## Matching a chosen bulk modulus within a set of crystals of space group P4/mmm

The question here is which of 14 crystals of space group P4/mmm has a bulk modulus of 222.25 GPa, within 8.00 GPa. We calculate the bulk modulus one candidate at a time, with PBEsol in VASP 6.6.1. The table below lists the mean nearest-neighbour distance of each candidate, taken from earlier calculations.

| candidate | mean nearest-neighbour distance (Å) |
|---|---|
| Ba2ZrHfO6 | 2.253 |
| Ba2TaSnO6 | 2.209 |
| TiMoN2 | 2.124 |
| CsKF2 | 2.847 |
| VPd | 2.651 |
| Sr2TiSnO6 | 2.123 |
| BaHfZn2 | 2.962 |
| Ti2FeRe | 2.609 |
| AlSnS2F | 2.293 |
| TiGaN2 | 2.094 |
| CaPbSe2 | 3.000 |
| LiAsSe2 | 2.628 |
| PbBi | 3.458 |
| NaAgF2 | 2.391 |

Previous results for crystals of space group P4/mmm show bulk modulus mostly decreasing as mean nearest-neighbour distance increases, so the candidates are chosen with that in mind.

To begin, we calculate CsKF2 and obtain 28.38 GPa. The result is below the target. Next is TiGaN2, whose mean nearest-neighbour distance is smaller at 2.094 Å, and it comes out at 239.17 GPa. A linear estimate from the last two results points to a mean nearest-neighbour distance of roughly 2.154 Å. We take TiMoN2, at 2.124 Å the nearest one left, and obtain 331.83 GPa. The rule of thumb did not hold for TiMoN2, whose result moved away from the target. So mean nearest-neighbour distance alone does not decide it. We need to come down, so we try Ti2FeRe, whose mean nearest-neighbour distance of 2.609 Å is larger. The calculation gives 224.39 GPa. The result lies within the tolerance, which makes this crystal the answer.